Here the goal is a shear modulus of 229 GPa, to within 9 GPa, and the candidates are 16 crystals that contain vanadium. Using PET-MAD-S 1.6 in UPET, we calculate them one at a time.

The table below collects the formation energy of each candidate, taken from earlier calculations.

```
candidate     structure  formation energy (eV/atom)
Na3VSe4           I-43m                     -1.1009
VMo3N4             P2/m                     -0.6896
Sc2TaVAl2As2         Pm                     -0.4619
TiVW2C2              Pm                     -0.4492
NbVN2              Pmm2                     -1.3164
HfTi2VSi8            Cm                     -0.4761
ZrV5CN5            P3m1                     -1.1292
Ta2VSi6            C222                     -0.4466
TaNb2V3N6           P-6                     -1.2265
Sc6VTe2           P-62m                     -0.6261
V2Al             I4/mmm                     -0.2022
Ti2VSiC2         P6_3mc                     -0.8582
VMo2N3              R32                     -0.7825
Nb3VC2N2          P-6m2                     -0.8253
V4N               Pm-3m                     -0.5007
TaVN2              Pmm2                     -1.3477
```

Past results for crystals that contain vanadium point the way, since a higher formation energy in these crystals has mostly come with a lower shear modulus.

The search begins with TaVN2, giving 241 GPa. That is too high, so the next pick has a higher formation energy: NbVN2, at -1.3164 eV/atom. It gives 224 GPa. This crystal fits the target of 229 GPa, and the search ends here.